# Screening crystals with the Heusler structure that contain cobalt for a target lattice parameter a

Which of these 10 crystals with the Heusler structure that contain cobalt has a lattice parameter a of 5.38 Å, within 0.02 Å? The lattice parameter a is calculated with PBEsol in Quantum ESPRESSO 7.5, one candidate at a time. For each candidate, the mean atomic mass is already available:

```
candidate,mean atomic mass (u)
ZrCo2Sn,81.95
MnGaCo2,60.63
BeFeCo2,45.68
GaFe2Co,60.09
CrAlCo2,49.21
GaCoCu2,63.94
MnCo2Pb,95.00
Co2NiSi,51.16
NbCo2Ag,79.66
TiCo2Sn,71.11
```

The choice is guided by earlier results for crystals with the Heusler structure that contain cobalt, where the lattice parameter a is mostly larger when the mean atomic mass is higher. We start with MnCo2Pb, which gives 6.00 Å. The result is above the target, so the next candidate should have a lower mean atomic mass. MnGaCo2, with 60.63 u, comes out at 5.63 Å. That is too high, so next comes a crystal with a lower mean atomic mass: CrAlCo2, at 49.21 u. It gives 5.64 Å. Against the rule of thumb, CrAlCo2 moved the result away from the target. The mean atomic mass clearly isn't the whole story, so the search goes on. Since that is too high, we pick BeFeCo2, whose mean atomic mass is lower at 45.68 u. Its result is 5.39 Å. That fits, so the search stops with this crystal.